Which of 11 crystals of two elements has a minimum direct gap of 6.04 eV, within 0.20 eV? The candidates are calculated one by one with HSE06@PBE in GPAW 26.7.0. The calculations were performed on structures relaxed beforehand with LDA. For all candidates, the mean atomic mass is available beforehand. The values are as follows.

| candidate | mean atomic mass (u) |
|---|---|
| Hf3N4 (Fd-3m) | 84 |
| La2S3 (Pnma) | 75 |
| SnO2 (P4_2/mnm) | 50 |
| Ag2O (Pn-3m) | 77 |
| Si3N4 (P6_3/m) | 20 |
| CdSe (zinc blende) | 96 |
| GeO2 (P4_2/mnm) | 35 |
| K2Se (antifluorite) | 52 |
| K3Sb (Fm-3m) | 60 |
| SrF2 (fluorite) | 42 |
| MgO (rock salt) | 20 |

For crystals of two elements, earlier results indicate that the minimum direct gap is mostly smaller where the mean atomic mass is higher. The choice of the next candidate follows this.

The first crystal calculated is GeO2, with the result 3.76 eV. With the value too low, Si3N4 is chosen next for its lower mean atomic mass of 20 u. Its result is 6.11 eV. This crystal is the one looked for, and no further candidates need to be examined.